## Search over biaxial strain in the (001) plane for a target band gap of PbS (rock salt)

Target: a band gap of 0.485 eV for PbS (rock salt), within 0.010 eV. Parameter: biaxial strain in the (001) plane. Method: PBE in GPAW. The input structures were relaxed with r2SCAN prior to this work. Permitted settings for the runs: -1.5, 0, +1.5 and +3 %.

At +3 %, the calculated value is 0.606 eV. Because the first run was made at an end setting and gave a value above the target, the search can continue on one side only. The next run uses 0 % and gives 0.480 eV. This meets the target of 0.485 eV within the tolerance, and the search stops here.